We look for a crystal with a Young's modulus of 59 GPa, within 4 GPa, among 15 crystals that contain gallium. Candidates are calculated one at a time with PET-OMAD-S+D3(BJ), using UPET.

The following table gives the formation energy of the candidates, based on earlier calculations.

| candidate | structure | formation energy (eV/atom) |
|---|---|---|
| AlGaIn4N6 | Pc | -0.3346 |
| GaAg2BTeSe3 | P1 | -0.1206 |
| AlGa2As2P | P3m1 | -0.3265 |
| ScGa2In3P6 | Cm | -0.3067 |
| Al5GaSb2P4 | Cm | -0.2928 |
| Al4Ga2AsP5 | Cm | -0.4412 |
| Y2ScGaN4 | P2/m | -1.5370 |
| Al3Ga2InAs3P3 | Cm | -0.3338 |
| Ga4InSb5 | I-4m2 | -0.0447 |
| Ga4InSb3As2 | I-4m2 | -0.0944 |
| AlGa2BiN4 | Pm | -0.3991 |
| GaInAsN | P3m1 | -0.0420 |
| Al2Ga2Te2SeS | P3m1 | -0.3777 |
| Al2GaSbAs2 | I-4m2 | -0.1941 |
| Al5GaP4N2 | Cm | -0.5876 |

The selection is guided by a trend seen in earlier results for crystals that contain gallium: a higher formation energy mostly comes with a lower Young's modulus.

First, Ga4InSb3As2 is calculated, giving 66 GPa.

This is too high, so the next candidate has a higher formation energy: Ga4InSb5, whose formation energy is -0.0447 eV/atom. It gives 62 GPa.

With 62 GPa, Ga4InSb5 meets the target of 59 GPa. This took two runs.